Calculations with optB88-vdW in SIESTA 5.4.2, done for one candidate at a time, are used to find which of 16 crystals of four elements has a transverse speed of sound of 3.24 km/s, within 0.10 km/s.

Already available for all candidates is the mean atomic mass, listed here.

<table>
<tr><th>candidate</th><th>structure</th><th>mean atomic mass (u)</th></tr>
<tr><td>Li2PbAsN</td><td>P4/mmm</td><td>62.0</td></tr>
<tr><td>Cs2InAgBr6</td><td>Fm-3m</td><td>96.8</td></tr>
<tr><td>CaCdPF</td><td>P4/nmm</td><td>50.6</td></tr>
<tr><td>Ba2ZrPbO6</td><td>Fm-3m</td><td>66.9</td></tr>
<tr><td>NbAlPb2O6</td><td>Fm-3m</td><td>63.0</td></tr>
<tr><td>K2SrSb2O7</td><td>I4/mmm</td><td>43.4</td></tr>
<tr><td>Mg4SiSnO8</td><td>F-43m</td><td>26.6</td></tr>
<tr><td>Sc2AsPO8</td><td>I-4m2</td><td>27.0</td></tr>
<tr><td>Mg4SiPbO8</td><td>F-43m</td><td>32.9</td></tr>
<tr><td>Cd2SnPbP4</td><td>I-4</td><td>84.3</td></tr>
<tr><td>Pb2SeSO6</td><td>Pm</td><td>62.1</td></tr>
<tr><td>VCu3SeS3</td><td>R3m</td><td>52.1</td></tr>
<tr><td>Cd3HgSeS3</td><td>P3m1</td><td>89.1</td></tr>
<tr><td>Ba2TiPbO6</td><td>Fm-3m</td><td>62.6</td></tr>
<tr><td>Cs2AgBiBr6</td><td>Fm-3m</td><td>106.2</td></tr>
<tr><td>Mg5TeSe2S2</td><td>I-4m2</td><td>47.1</td></tr>
</table>

Guiding the choice is a trend seen in earlier results for crystals of four elements: a higher mean atomic mass mostly goes with a lower transverse speed of sound.

Starting with Mg5TeSe2S2, the calculation gives 2.31 km/s. This is too low, so a crystal with a lower mean atomic mass comes next: Sc2AsPO8, whose mean atomic mass is 27.0 u. It gives 4.27 km/s. From a linear estimate through the last two results, the target lies near a mean atomic mass of 37.6 u. The closest remaining candidate is Mg4SiPbO8, at 32.9 u, which gives 3.70 km/s. The last two results, joined by a straight line, point to a mean atomic mass of about 37.7 u. Taking K2SrSb2O7 (43.4 u), the closest remaining, gives 3.27 km/s. This is the crystal that was looked for, and the search ends here.